### Tuning the mean nearest-neighbour distance of MgZnTe2 (P3m1) by thickness of a film with (11-20) faces

Looking for the thickness of a film with (11-20) faces that gives MgZnTe2 (P3m1) a mean nearest-neighbour distance of 2.671 Å (within 0.002 Å). Using PET-OMat-S in UPET. We can compute at 4.4, 6.6, 8.8 and 11 Å and at no other settings.

At 4.4 Å the value is 2.643 Å.

The value from the first run was too low. That run was already at an end of the available settings. So the search moves to the one side left. Next is 8.8 Å, with 2.672 Å. Close enough to 2.671 Å. Search done after two runs.